Adjustment of biaxial strain in the (111) plane to reach a set maximum zone-centre phonon frequency without LO shift for SiGe7 (P-43m)

For SiGe7 (P-43m), the biaxial strain in the (111) plane giving a maximum zone-centre phonon frequency without LO shift of 367.7 cm⁻¹, to within 0.9 cm⁻¹, was sought through a series of calculations with PET-OMAD-S in UPET 0.3.1. At no setting other than -1.6, -0.8, 0, +0.8 and +1.6 % was a run possible.

Starting at −1.6 %, the calculation returned 384.5 cm⁻¹. At the outermost setting, the first run had returned a value above the target. The search continued on the one remaining side with −0.8 %, which gave 377.4 cm⁻¹. A linear estimate from the last two runs gave about +0.29 %, and the calculation was therefore made at 0 %, the nearest setting, yielding 370.5 cm⁻¹.

The change was in the right direction but too small. A run further along, at +1.6 %, gave 365.8 cm⁻¹. A straight line through the last two runs reached the target at about +0.95 %. The nearest available setting, +0.8 %, gave 368.1 cm⁻¹. This lay within the tolerance, and no further settings were tried.